**Search among crystals that contain hydrogen for a specified maximum zone-centre phonon frequency without LO shift**

Among 11 crystals that contain hydrogen, a crystal with a maximum zone-centre phonon frequency without LO shift of 1440.3 cm⁻¹ ± 20.0 cm⁻¹ is sought. Candidates are calculated one after another using UPET at the PET-OMAD-S level.

The table below lists the mean nearest-neighbour distance of the candidates, as determined in earlier calculations.

| candidate | mean nearest-neighbour distance (Å) |
|---|---|
| CaAlSiH (P3m1) | 2.09 |
| LuH2Cl (P6/mmm) | 2.22 |
| SiTeH2 (P4/mmm) | 1.94 |
| NiH (P4_2/mmc) | 1.64 |
| MgPb2H6 (I4/mmm) | 2.09 |
| BaScGeH (P-6m2) | 2.51 |
| CsCaH3 (cubic perovskite) | 2.46 |
| CaGaSiH (P3m1) | 2.07 |
| Li2PdH4 (I4/mmm) | 1.80 |
| Sr2H2BrCl (P4mm) | 2.67 |
| MoPbH2O6 (R-3) | 1.55 |

For crystals that contain hydrogen, earlier results indicate that the maximum zone-centre phonon frequency without LO shift is mostly lower where the mean nearest-neighbour distance is larger. The candidates are chosen on this basis.

The search begins with Li2PdH4, giving 1897.5 cm⁻¹. Since the value was above the target, LuH2Cl was tried next, with a larger mean nearest-neighbour distance of 2.22 Å. The result was 1317.5 cm⁻¹. Being below the target, the result points to a smaller mean nearest-neighbour distance. For CaGaSiH (mean nearest-neighbour distance 2.07 Å), the calculation gave 1136.6 cm⁻¹. The value obtained for CaGaSiH runs counter to the rule of thumb, indicating that the mean nearest-neighbour distance is not all that matters. The search is therefore continued. To bring the value up, the next pick had a smaller mean nearest-neighbour distance. It was SiTeH2, whose mean nearest-neighbour distance was 1.94 Å, and the result was 1437.9 cm⁻¹. This is within the tolerance of the target, so this crystal is the one sought, and the search was ended after four runs.